Using PET-OMAD-S in UPET, we search for the pressure that brings the entropy at 298 K of HfB2 (P6/mmm) to 15.14 J/(K·mol of atoms), accepting any result within 0.05 J/(K·mol of atoms). Only the settings 0, 2.5, 5 and 10 GPa are available for runs.

Our first calculation was done at 0 GPa. It gives 15.34 J/(K·mol of atoms). The first run already used the setting at the end of the range, and its value came out too high. Only settings on one side remain, so the next run used 2.5 GPa, which gave 15.12 J/(K·mol of atoms). The value is within the tolerance, and we stopped the search at this point, after two runs in total. Interpolated between the calculated points, the value 15.14 J/(K·mol of atoms) is reached at roughly 2.27 GPa.